### Which biaxial strain in the (100) plane brings Pb6Te3Se2S (C2) to the wanted band gap?

We calculate the band gap of Pb6Te3Se2S (C2) with PBE in VASP at several values of the biaxial strain in the (100) plane, and stop when it reaches 0.46 eV within 0.01 eV. We restrict the search to 0, +0.8, +1.6 and +2.4 %, since the setup allows runs at these settings only.

Our first run uses 0 % and returns 0.58 eV.

At the outermost setting the first run gives a value that is too high. The remaining candidates all lie on one side, and the next run, with +1.6 %, gives 0.51 eV.

The last two runs define a straight line that meets the target at roughly +2.74 %. We take +2.4 %, the nearest available setting, and obtain 0.47 eV.

The value is close enough to 0.46 eV, so no further runs follow.